### Finding a target work function within films that contain selenium

Here 12 films that contain selenium are searched for a work function of 2.5 eV, within 0.1 eV. PBEsol runs in Quantum ESPRESSO take them one after another. Known from earlier calculations, the mean nearest-neighbour distance values of the candidates are as follows.

```json
[
  {"candidate": "Pb6SeS5(100)", "crystal structure": "C2/m", "film": "18.9 Å", "mean nearest-neighbour distance (Å)": 2.84},
  {"candidate": "ZrSiSe(100)", "crystal structure": "P4/nmm", "film": "9.0 Å", "mean nearest-neighbour distance (Å)": 2.64},
  {"candidate": "LaSe(110)", "crystal structure": "rock salt", "film": "6.4 Å", "mean nearest-neighbour distance (Å)": 2.94},
  {"candidate": "ScSe(001)", "crystal structure": "rock salt", "film": "8.1 Å", "mean nearest-neighbour distance (Å)": 2.61},
  {"candidate": "TlCu2Se2(101)", "crystal structure": "I4/mmm", "film": "3.7 Å", "mean nearest-neighbour distance (Å)": 2.46},
  {"candidate": "KNi2Se2(101)", "crystal structure": "I4/mmm", "film": "11.1 Å", "mean nearest-neighbour distance (Å)": 2.48},
  {"candidate": "PdSe2(001)", "crystal structure": "Pa-3", "film": "9.4 Å", "mean nearest-neighbour distance (Å)": 2.45},
  {"candidate": "Mn2CrSe3(100)", "crystal structure": "Immm", "film": "3.7 Å", "mean nearest-neighbour distance (Å)": 2.47},
  {"candidate": "Nb3W3Se2O10(100)", "crystal structure": "–", "film": "10 Å, Se at the surface", "mean nearest-neighbour distance (Å)": 2.06},
  {"candidate": "NaCrSe2(11-20)", "crystal structure": "R-3m", "film": "5.6 Å", "mean nearest-neighbour distance (Å)": 2.56},
  {"candidate": "Zr2SeC(11-20)", "crystal structure": "R-3m", "film": "3.5 Å", "mean nearest-neighbour distance (Å)": 2.24},
  {"candidate": "Cs2NbCuSe4(100)", "crystal structure": "Fddd", "film": "7.2 Å", "mean nearest-neighbour distance (Å)": 2.65}
]
```

Earlier results for films that contain selenium show that a larger mean nearest-neighbour distance mostly goes with a smaller work function. This guides the choice.

To begin, Cs2NbCuSe4(100) was calculated. It gives 3.8 eV. To bring the value down, the next candidate has a larger mean nearest-neighbour distance: LaSe(110) (2.94 Å). It returns 2.5 eV. Done in two runs: this crystal is the one that was looked for.